The substitution energy across selenium-doped crystals and the search for a desired value

To identify, among 11 selenium-doped crystals, a crystal with a substitution energy of 2.779 eV to within 0.200 eV, MACE-MPA-0 calculations in MACE are carried out for one candidate after another.

The change in volume per atom of every candidate is already known from previous calculations. The values are as follows.

| candidate | crystal structure | defect | change in volume (%) |
|---|---|---|---|
| BeTe | zinc blende | Se-doped, cell of 32 atoms | -1.7 |
| Zr2Rh2BiSb | R3m | Se-doped, cell of 24 atoms | -1.2 |
| LiTaO3 | R3c | Se-doped, cell of 40 atoms | 5.7 |
| GaIn2Sb2As | P3m1 | Se-doped, cell of 24 atoms | -0.9 |
| Sr3Ti2O7 | I4/mmm | Se-doped, cell of 48 atoms | 3.6 |
| Th2BrN2Cl | P2_1/m | Se-doped, cell of 24 atoms | -1.1 |
| CaS | zinc blende | Se-doped, cell of 32 atoms | 1.0 |
| TaC | WC type | Se-doped, cell of 36 atoms | 2.9 |
| In2SbP | R3m | Se-doped, cell of 28 atoms | -1.2 |
| Al2CdS4 | spinel | Se-doped, cell of 28 atoms | 1.0 |
| GaB5As6 | Cm | Se-doped, cell of 36 atoms | 0.6 |

Which candidate to try is decided with reference to selenium-doped crystals, for which earlier work shows that a larger change in volume per atom is mostly accompanied by a higher substitution energy. The calculation for Se-doped In2SbP, the first candidate, yields -0.747 eV. This is too low, so a crystal with a larger change in volume per atom is taken next: Se-doped TaC, whose change in volume per atom is 2.9 %. It gives 0.939 eV. As the result falls short of the target, the next candidate should have a larger change in volume per atom. Se-doped LiTaO3, with 5.7 %, yields 6.220 eV. Joining the last two results by a straight line suggests a change in volume per atom near 3.9 %. Among those left, Se-doped Sr3Ti2O7 (3.6 %) is the nearest and gives 4.906 eV. After four runs, the search ends without a match. The rule that guided it, together with the values obtained, points to a change in volume per atom between 2.9 % and 3.6 % for a target of 2.779 eV, but no candidate left untried lies in that range. Of the crystals computed, Se-doped TaC came closest, with 0.939 eV.